ZrHfSn2Se8 (single layer): which biaxial strain in its plane gave the mean nearest-neighbour distance we were after

What we set out to find was the biaxial strain in its plane that brought the mean nearest-neighbour distance of ZrHfSn2Se8 (single layer) to 2.6786 Å within 0.0010 Å, using PBEsol calculations in Quantum ESPRESSO. Only the settings -1.5, 0, +1.5 and +3 % are admissible for the calculations.

We opened with a run at −1.5 %. It returned 2.6684 Å. Since stretching a crystal usually moves its atoms apart, and our value was too low, we went to 0 % next. It came out at 2.6788 Å. That was within the tolerance, so we stopped there.